## Finding the biaxial strain in the (0001) plane that gives Sb2Te2S (R3m) a desired minimum direct gap

To find out which biaxial strain in the (0001) plane gives Sb2Te2S (R3m) a minimum direct gap of 0.368 eV, within 0.008 eV, we carry out a series of LDA calculations in GPAW. These calculations start from structures previously relaxed with PBE+D3(BJ). Calculations are available only at the following settings: 0, +0.75, +1.5 and +2.25 %.

The first run, at 0 %, gives 0.484 eV. Starting at the limit of the range, the first run gave too high a value. The remaining settings all lie on one side of it. Of these, +0.75 % comes next. Its run gives 0.425 eV. A linear estimate from the last two points puts the target near +1.47 %, so we run at +1.5 %, the closest setting, and obtain 0.366 eV. That is close enough to the target of 0.368 eV, and the search stops.

To summarise the procedure, the runs are set out below in the order in which they were carried out.

```
strain (%)  minimum direct gap (eV)
0                             0.484
0.75                          0.425
1.5                           0.366
```